Among 12 crystals that contain oxygen, we want the one that reaches a formation energy of -0.8956 eV/atom, within 0.0800 eV/atom. We compute the formation energy with optB88-vdW in VASP, one crystal after another.

For each candidate, the mean atomic mass is already known. Here it is:

| candidate | mean atomic mass (u) |
|---|---|
| Sr2GaSbO6 (P4/mmm) | 46.3 |
| Sr2TiSnO6 (P4/mbm) | 43.8 |
| AuBiO2 (P4mm) | 109.5 |
| GeSnO4 (I4_1md) | 42.6 |
| Ba2LaSbO6 (Fm-3m) | 63.1 |
| CdTiO3 (R3c) | 41.7 |
| MgP2O6 (C2/m) | 20.2 |
| Sr3GaO (Pm-3m) | 69.7 |
| YAlO3 (R-3c) | 32.8 |
| MgBi2O6 (C2/m) | 59.8 |
| Zr2SO (P-6m2) | 57.6 |
| Y6Al2O (Fm-3m) | 67.0 |

Earlier results for crystals that contain oxygen show that those with a higher mean atomic mass mostly have a higher formation energy. We use that to pick which candidate to try. First up is CdTiO3. It comes out at -2.5189 eV/atom. That is too low, so we pick a crystal with a higher mean atomic mass: Y6Al2O, at 67.0 u, which gives -0.9133 eV/atom. Here we find it: this is the crystal we are after.